Calculations with VASP at the SCAN level are applied to 11 crystals of three elements, one at a time, to find a crystal whose effective hole mass is 0.13 mₑ within 0.02 mₑ. The geometries entering these calculations stem from an earlier relaxation with PBEsol. The minimum direct gap of each candidate is known from earlier calculations and is listed in the following table.

| candidate | structure | minimum direct gap (eV) |
|---|---|---|
| YAlO3 | cubic perovskite | 4.029 |
| Ti2Si3C5 | R3m | 1.650 |
| YGaN2 | R-3m | 2.401 |
| ScInN2 | R3m | 1.690 |
| ZnGa2Te4 | I-4 | 1.407 |
| YScN2 | R-3m | 1.034 |
| AlInP2 | Pmn2_1 | 1.920 |
| YInN2 | R-3m | 2.396 |
| ScInN2 | R-3m | 1.938 |
| Al4InSb5 | Cm | 1.384 |
| AlGa5As6 | P31m | 0.861 |

Among crystals of three elements, earlier results indicate that a larger minimum direct gap mostly goes together with a larger effective hole mass, which served as a guide in selecting the next candidate.

The first candidate is Al4InSb5, whose effective hole mass comes out as 0.17 mₑ. Too high a result leads next to YScN2, whose minimum direct gap of 1.034 eV is smaller, and the calculation gives 0.37 mₑ. The result for YScN2 has moved away from the target, contrary to the rule of thumb, so the minimum direct gap is evidently not all that matters. Because the last value is too high, AlGa5As6 is chosen next for its smaller minimum direct gap of 0.861 eV, yielding 0.14 mₑ. The crystal thus satisfies the requirement, and the search concluded after three runs.